We ask at which biaxial strain in the (0001) plane the strain normal to the plane of ZnHgSeS (R3m) reaches -0.58 %, within 0.08 %. We answer this with Stillinger-Weber calculations in LAMMPS 22 Jul 2025. Calculations are available only at -1, -0.5, +0.5 and +1 %.

At -1 %, the first calculation yields 0.83 %.

The result to date is too high. The next step follows from the fact that a crystal that is stretched in a plane usually gets thinner across it. Setting +0.5 % gives -0.41 %.

The direction is correct and the distance is not yet sufficient. A run at +1 % returns -0.83 %.

Settings +0.5 % and +1 % are adjacent, and their results enclose the target of -0.58 %. Neither is within the tolerance. The search therefore ends without a match. The nearest result is -0.41 %, obtained with +0.5 %. Interpolation suggests about +0.70 %.

The following table records each run in the sequence in which it was carried out.

| strain (%) | normal strain (%) |
|---|---|
| -1 | 0.83 |
| 0.5 | -0.41 |
| 1 | -0.83 |